The aim is to find the pressure that brings the mean nearest-neighbour distance of CdPbS2 (P4/mmm) to 2.85 Å, to within 0.01 Å. Each run is a calculation with PBE in VASP. Calculations are available only at 0, 2, 4 and 6 GPa.

At 4 GPa, the first calculation gives 2.82 Å.

So far the value is too low. It is known that pressure usually brings the atoms closer together, and this points to 2 GPa as the next setting. The calculation there gives 2.85 Å.

Since the value is now within the tolerance, no further runs are needed. The search took two runs in all.